### Biaxial strain in the (0001) plane and the maximum zone-centre phonon frequency without LO shift of GaAl3As4 (R3m)

This search looked for the biaxial strain in the (0001) plane that brought the maximum zone-centre phonon frequency without LO shift of GaAl3As4 (R3m) to 378 cm⁻¹, within 1 cm⁻¹, using PBEsol calculations in VASP 6.6.1. No runs were possible at settings other than -3, -2, -1 and 0 %.

The first calculation was done at 0 % and gave 376 cm⁻¹.

Because the first run had already used an extreme setting and its value was too low, the search could only move in one direction. The next run used −1 %, which gave 381 cm⁻¹.

Between the adjacent settings −1 % and 0 %, the result passed through 378 cm⁻¹ without either value landing within the tolerance. The recorded best was 0 %, with 376 cm⁻¹. On a straight line between the two results, the target would be reached at about −0.4 %.